We want to find, among 11 crystals of space group R-3m, one with a phonon-limited resistivity at 300 K of 82.88 μΩ cm, give or take 1.00 μΩ cm. Candidates are calculated one after another with PBEsol in the unnamed code.

We already have the Fermi velocities of all the candidates from earlier work:

<table>
<tr><th>candidate</th><th>mean Fermi velocity (×10⁵ m/s)</th></tr>
<tr><td>Sc2PSe</td><td>5.7</td></tr>
<tr><td>Sc2AsTe</td><td>4.9</td></tr>
<tr><td>CuPt</td><td>7.4</td></tr>
<tr><td>ScHfN2</td><td>8.7</td></tr>
<tr><td>Li</td><td>7.7</td></tr>
<tr><td>Hf2GaC</td><td>6.1</td></tr>
<tr><td>TiAlC2</td><td>4.7</td></tr>
<tr><td>RhIr</td><td>6.2</td></tr>
<tr><td>SrSi2</td><td>4.4</td></tr>
<tr><td>AuPt</td><td>6.3</td></tr>
<tr><td>BaSi2</td><td>3.8</td></tr>
</table>

For crystals of space group R-3m, previous results suggest that the phonon-limited resistivity at 300 K is usually lower when the Fermi velocity is higher. This steers the search.

We start with TiAlC2, which gives 14.46 μΩ cm. This is below the target, so we move to a crystal with a lower Fermi velocity, namely BaSi2 (3.8 ×10⁵ m/s), which gives 82.27 μΩ cm. That matches the target of 82.88 μΩ cm, and the search stops after two runs.